Which of 10 crystals of space group Pm-3m that contain arsenic had a volume per atom of 14.6 Å³, within 0.5 Å³? To find out, we calculated the volume per atom of one candidate at a time, using PBE in VASP 6.6.1. Before starting, we collected the known mean atomic mass of each candidate in a table.

```
candidate  mean atomic mass (u)
Ca3AsP                       45
Ba3As2                      112
YSb3As4                      94
La3Al4As                     75
Ge3AsN                       61
Cu3As3Te                     78
Mg3PbAs                      71
Ag3BiAs                     122
NbBe3As                      39
As4S                         66
```

Our choice was guided by earlier results for crystals of space group Pm-3m that contain arsenic. In those, a higher mean atomic mass had mostly come with a larger volume per atom.

As the first candidate we took Ag3BiAs. The result was 30.6 Å³.

We were above the target. Following the rule of thumb, we tried La3Al4As, whose mean atomic mass of 75 u is lower. The result was 30.0 Å³.

The result was above the target. We therefore picked NbBe3As, with a lower mean atomic mass of 39 u, and got 14.4 Å³.

Since this matched the target of 14.6 Å³ closely enough, we had found the crystal we wanted.